Rigid-ion Morse calculations in LAMMPS 22 Jul 2025 locate the biaxial strain in the (001) plane that gives SnO2 (rutile) a density of 6.753 g/cm³, within 0.010 g/cm³. The setup permits calculations at 0, +0.75, +1.5 and +2.25 % and at no other settings.

A first calculation at +1.5 % returns 6.826 g/cm³.

The current result is too high, and stretching a crystal usually lowers its density. The search therefore tries +2.25 % next and obtains 6.753 g/cm³. This lies within the tolerance around the target of 6.753 g/cm³, so the search stops after two runs.